For BaSe (rock salt), the biaxial strain in the (001) plane is varied until the band gap equals 3.349 eV within 0.004 eV. Each run is a PBE0@PBE calculation in GPAW. Structural relaxation was done separately, with PBEsol, prior to these calculations. The set of permitted settings is -1.5, -0.75, 0, +0.75 and +1.5 %. Runs outside this set are not possible.

The first run, at 0 %, gives 3.428 eV. The value is too high, and the direction of change is not yet known. A second run at +1.5 % gives 3.433 eV. Since the last step moved away from the target, the next setting is -1.5 %, on the other side. The result is 3.348 eV. This is within tolerance of the target, and the search ends. By interpolation between the runs, exactly 3.349 eV corresponds to about -1.481 %.